Here is a search problem. Which of these 13 crystals of space group Pnma has an effective electron mass of 0.626 mₑ to within 0.020 mₑ? We answer it with VASP at the PBE level, one candidate after another. Earlier calculations give the band gap for each candidate, as listed here.

| candidate | band gap (eV) |
|---|---|
| CdSnO3 | 0.7 |
| Bi2S3 | 1.4 |
| LaGaO3 | 3.3 |
| Li3AsO4 | 4.2 |
| LiMgP | 0.6 |
| Mg2SnS4 | 2.1 |
| KSn3P3 | 1.1 |
| SrCaSn | 0.3 |
| Mg2SiO4 | 4.7 |
| Al2O3 | 4.3 |
| CaZrO3 | 4.0 |
| SrH2 | 3.1 |
| PbAs2S4 | 0.8 |

Earlier results for crystals of space group Pnma show that those with a larger band gap mostly have a larger effective electron mass. We use this to guide the choice.

Starting with LiMgP, we get 0.306 mₑ.

Being below the target, the result points to a larger band gap. For LaGaO3 (band gap 3.3 eV), the calculation gave 0.500 mₑ.

Since the result is too low, Li3AsO4 comes next. Its band gap of 4.2 eV is larger. The calculation gives 0.623 mₑ.

This crystal meets the target, and we have found it after three runs.